I wanted to find the strain along [001] under uniaxial stress at which the transverse strain of PbTiO3 (I4/m) reaches 0.4 %, within 0.1 %, using PBE calculations in the unnamed plane-wave code. The available settings are limited to -2, -1, +1 and +2 %, and I have no runs at any other value.

Starting point: +2 %, result −0.9 %. So far the result is too low. It is known that a crystal that is stretched in one direction usually shrinks across it. On that basis I continued with +1 %, which gave −0.5 %. The linear estimate from the two latest runs is −1.2 %. Taking the nearest setting, −1 %, I obtained 0.5 %. The result lies within the tolerance of the target, so no further runs are needed.